It is to be determined which of 8 crystals that contain beryllium reaches a maximum zone-centre phonon frequency without LO shift of 666 cm⁻¹, with a tolerance of 10 cm⁻¹. The calculations are run one candidate at a time in VASP, with PBEsol. The volume per atom of each candidate, known from earlier calculations, is listed in the table below.

\begin{tabular}{lrr}
\hline
candidate & structure & volume per atom (Å³) \\
\hline
LiBeSb & P6\_3mc & 16.570 \\
Zn2BeCd3S6 & P3m1 & 21.059 \\
Be2CdN2 & P-3m1 & 8.862 \\
Be2Cd4Te5Se & Pmm2 & 28.859 \\
Be2C & antifluorite & 6.698 \\
MgBe2N2 & P-3m1 & 7.582 \\
ZnBeTe2 & P3m1 & 24.980 \\
LiBeAs & P4/nmm & 14.167 \\
\hline
\end{tabular}

Earlier results for crystals that contain beryllium show that those with a larger volume per atom mostly have a lower maximum zone-centre phonon frequency without LO shift. This was used to guide the choice of candidates. The first candidate is MgBe2N2, for which 795 cm⁻¹ is obtained. Too high a value is found, so the search moves to a larger volume per atom. For LiBeSb, with 16.570 Å³, 462 cm⁻¹ is obtained. Following a straight line through the last two results, a volume per atom of about 11.064 Å³ should fit. Be2CdN2, with 8.862 Å³, is the nearest remaining and gives 672 cm⁻¹. The search is complete at this point. The crystal sought is this one, found after three runs.